**Finding a crystal with a given electron affinity among films with (11-20) faces**

We have 16 films with (11-20) faces. We want one with an electron affinity of 4.305 eV, give or take 0.100 eV. Each candidate is calculated separately with WC in GPAW. Keep in mind how the structures were prepared. They were relaxed earlier with PBE.

Here is a table of the band gap for all candidates. The values come from earlier calculations.

```
candidate          crystal structure    film  band gap (eV)
GaIn2SbP2(11-20)                P3m1   4.3 Å           1.54
LiYNCl(11-20)                    R3m   7.0 Å           2.00
KBiS2(11-20)                    R-3m   8.3 Å           1.95
K2PdC2(11-20)                  P-3m1  10.4 Å           1.14
Cd2SeS(11-20)                    R3m   8.6 Å           1.42
GeSn2Te2Se(11-20)               P3m1   4.3 Å           1.00
LiNbO3(11-20)                    R3c  10.4 Å           3.10
ZnTe(11-20)                 wurtzite   4.4 Å           2.69
GaInBiAs(11-20)                  R3m   6.7 Å           0.22
Ga3AlN4(11-20)                  P3m1   4.8 Å           1.36
AlInBiSb(11-20)                  R3m   9.2 Å           0.63
GaInSbAs(11-20)                  R3m   4.4 Å           1.33
Cd2HgSeS2(11-20)                P3m1   8.6 Å           1.16
In2CS(11-20)                     R3m   9.6 Å           0.22
CsRbH2(11-20)                   R-3m   8.8 Å           2.21
Ga2AsN(11-20)                   P3m1   7.3 Å           0.57
```

The band gap is a good guide here. For films with (11-20) faces, earlier results show that a larger band gap mostly means a smaller electron affinity. We choose candidates with this in mind.

1. First we calculate KBiS2(11-20). The result is 2.471 eV.
2. This result is too low. So we pick a crystal with a smaller band gap. We choose AlInBiSb(11-20), whose band gap is 0.63 eV. It gives 3.916 eV.
3. The value lies below the target. The next candidate should have a smaller band gap. GaInBiAs(11-20) has 0.22 eV, and it gives 4.323 eV.

That is a match. The crystal meets the target of 4.305 eV, and the search ends after three runs.